One at a time, 15 crystals of two elements are examined with PBE in the unnamed code to find a crystal whose bulk modulus comes to 109 GPa, within 7 GPa.

Previous calculations have established the shortest interatomic distance of all the candidates, which are summarised in the table below.

```
candidate  structure  shortest distance (Å)
MoP            P-6m2                  2.461
TiSi2           Fddd                  2.535
RuO2          rutile                  1.955
LaN        rock salt                  2.655
BC5            I-4m2                  1.528
ZrSi2           Cmcm                  2.420
TiCo       CsCl type                  2.586
NbP           I4_1md                  2.542
NiSb       NiAs type                  2.576
NaBr       rock salt                  3.018
SrF2        fluorite                  2.536
ZnF2          rutile                  2.067
TiSi2           Cmcm                  2.404
BeO         wurtzite                  1.656
NbAs          I4_1md                  2.631
```

The choice of candidates is guided by a trend seen in earlier results for crystals of two elements, in which a larger shortest interatomic distance is mostly accompanied by a lower bulk modulus. The search starts with NaBr, which gives 19 GPa. The result falls short of the target, and the search turns to a smaller shortest interatomic distance. The choice is NiSb, at 2.576 Å, which yields 112 GPa. The result identifies this crystal as the one sought, which concludes the search.